Adjusting the biaxial strain in the (001) plane to reach a set strain normal to the plane in PdPtSiGe (Pm)

We sought the biaxial strain in the (001) plane at which the strain normal to the plane of PdPtSiGe (Pm) reaches -1.99 % to within 0.20 %, using PBEsol calculations in GPAW 26.7.0. Runs are available at -2, -1, +1 and +2 % and at no other settings.

At -1 %, the initial run gave a value of 1.07 %.

The next setting, +2 %, was selected on physical grounds: the value so far was too high, and a crystal that is stretched in a plane usually gets thinner across it. This run gave -2.08 %. With this value inside the tolerance, the search was concluded.